Let us ask at what strain along [010] under uniaxial stress the minimum direct gap of Si5GeN8 (Pm) equals 5.119 eV, allowing a tolerance of 0.008 eV. The answer comes from calculations with mBJ, made in VASP. A word on the structures: they were relaxed with PBE before the calculations reported here. We are restricted to the settings -1.5, 0, +1.5 and +3 %, since these are the only ones for which calculations can be run.

A first calculation at 0 % yields 5.168 eV.

That lies above the target, but from one point we cannot yet tell the direction. A second run at +1.5 % gives 5.117 eV. The target of 5.119 eV is thus met within the tolerance, and the search ends.